Among 11 crystals that contain strontium, one with a formation energy of -1.82 eV/atom, within 0.09 eV/atom, is sought. Candidates are calculated one at a time with PBE in GPAW. Earlier calculations provide the volume per atom of every candidate, listed below.

```
candidate	structure	volume per atom (Å³)
SrMgBr4	P4/mmm	30.6
Rb2Ba3Sr3	R3m	64.8
SrCaPt10	P6/mmm	18.8
SrSn2PbO6	Amm2	14.0
Sr2CaO3	P-3m1	16.4
SrCePdO4	I4mm	14.6
SrPb2TeO6	Fm-3m	15.7
Sr2TiMoS6	I4/m	21.3
BaSrNb2O6	Fm-3m	13.7
BaSrHf2O6	I-42m	14.5
Sr2Zr2Se5O	Amm2	27.3
```

Among crystals that contain strontium, those with a larger volume per atom have mostly had a higher formation energy in earlier results, and the choice of candidates follows this. Sr2CaO3 comes first and gives -2.75 eV/atom. Since the value is too low, the search moves to a larger volume per atom: SrMgBr4 (30.6 Å³), giving -1.70 eV/atom. A straight line through the last two points calls for a volume per atom of about 29.0 Å³. Sr2Zr2Se5O, whose volume per atom is 27.3 Å³, comes nearest and gives -1.75 eV/atom. The result is within the tolerance, and this crystal is the one sought.